# A search among crystals that contain iodine for a given volume per atom

Which of 15 crystals that contain iodine has a volume per atom of 25.54 Å³, within 1.00 Å³? The volume per atom is calculated for one candidate at a time, with PBEsol in VASP.

The candidates and their known mean atomic masses are listed below.

| candidate | structure | mean atomic mass (u) |
|---|---|---|
| Cs2Rb2IN | Pm | 96.28 |
| CsRb2I3 | P-3m1 | 114.09 |
| KSnI2Br | Amm2 | 98.30 |
| CuI | wurtzite | 95.22 |
| Cs2GeSnI6 | P4/mmm | 121.86 |
| K3Mo2IO7 | P6_3/mmc | 42.16 |
| Cs2AgBiI6 | Fm-3m | 134.41 |
| AgAuI2 | P3m1 | 139.66 |
| CsKI2 | P4/mmm | 106.45 |
| Li2TaNbP2I2 | P-6m2 | 75.44 |
| Cu4I3Br | P-43m | 89.35 |
| GaCuI4 | I-4 | 106.81 |
| Zn4CI4 | I4/mmm | 86.79 |
| Au2IO3 | R-3m | 94.81 |
| InTl2I3 | Cmmm | 150.71 |

Among crystals that contain iodine, a higher mean atomic mass mostly goes with a larger volume per atom. This follows from earlier results and guides the search.

1. The first candidate is Au2IO3. Its volume per atom comes out at 16.94 Å³.
2. This is too low, so the next candidate has a higher mean atomic mass: CsRb2I3, with 114.09 u. It gives 43.00 Å³.
3. A linear estimate from the last two results gives a mean atomic mass of about 101.17 u. The closest remaining candidate is KSnI2Br, at 98.30 u. It gives 44.12 Å³.
4. This goes against the rule of thumb. KSnI2Br moved the result away from the target, so other factors besides the mean atomic mass matter. The search continues. Since the value is too high, we move to a lower mean atomic mass. The candidate is CuI (95.22 u), which gives 26.25 Å³.

This is the crystal we were looking for. No more candidates are needed.